### Finding the pressure that gives Sc2TiPbO6 (R32) its wanted lattice parameter a

At which pressure does the lattice parameter a of Sc2TiPbO6 (R32) reach 5.6076 Å, within 0.0060 Å? Calculations with PBE in VASP answer this. Only the settings 0, 3, 6 and 9 GPa are available for a run, and the search stays within them.

The search begins at 3 GPa, which gives 5.5870 Å. So far the value is too low. We know that pressure usually shortens the lattice parameters. This points to 0 GPa as the next setting, and it yields 5.6188 Å. Between 0 GPa and 3 GPa, which sit next to each other among the settings, the result crosses 5.6076 Å. Neither value lies within the tolerance, so the search ends without a match. 0 GPa gives the nearest result, 5.6188 Å. Interpolating linearly, the target falls at about 1.1 GPa.